## The biaxial strain in the (001) plane needed for a given volume per atom of WMo3Te4S4 (Pm)

The aim is to find the biaxial strain in the (001) plane that brings the volume per atom of WMo3Te4S4 (Pm) to 21.96 Å³, to within 0.01 Å³. Each run is a calculation with r2SCAN+D3(BJ) in VASP 6.6.1. Calculations are available only at 0, +0.5, +1 and +1.5 %.

The calculation at 0 %, the first in the series, gives 21.67 Å³. The value found up to this point is too low. Stretching a crystal usually gives it more volume, so the search moves to +1 %, where the result is 21.86 Å³. On a straight line through the last two runs, the target falls at roughly +1.53 %. The next run is therefore at +1.5 %, which gives 21.96 Å³. The target is reached within the tolerance, and the search finishes here.